At which biaxial strain in its plane does the ionisation energy of CdO (single layer) reach 4.528 eV, within 0.030 eV? Calculations with HSE06 in Quantum ESPRESSO 7.5 answer this. Before these calculations, each structure was relaxed with PBE. The available settings are -2.4, -1.2, 0, +1.2 and +2.4 %. Runs at other settings are not possible.

A first run at 0 % yields 4.856 eV.

The result lies above the target, and a single run gives no direction. The run at +1.2 % gives 4.993 eV.

Drawing a straight line through the last two runs puts the target at about -2.9 %. The run at -2.4 %, nearest to it, gives 4.539 eV.

This is within the tolerance, so the search ends.

Each run from this workflow appears below, in the sequence in which it was made.

| strain (%) | ionisation energy (eV) |
|---|---|
| 0 | 4.856 |
| 1.2 | 4.993 |
| -2.4 | 4.539 |